At which biaxial strain in the (001) plane does the band gap of Hf2GeSnO8 (Immm) reach 2.85 eV, within 0.02 eV? We answer this with r2SCAN+rVV10 calculations in VASP 6.6.1. Only -2.4, -1.6, -0.8 and 0 % can be chosen as settings for a run.

Our first calculation is at -1.6 %. It gives 2.96 eV. Too high. With only one point we do not yet know which way to move, so we run at 0 % and get 2.71 eV. A linear estimate from the last two runs puts the target near -0.90 %. We run at -0.8 %, the closest available setting, and get 2.84 eV. That is within the tolerance, and the search ends here.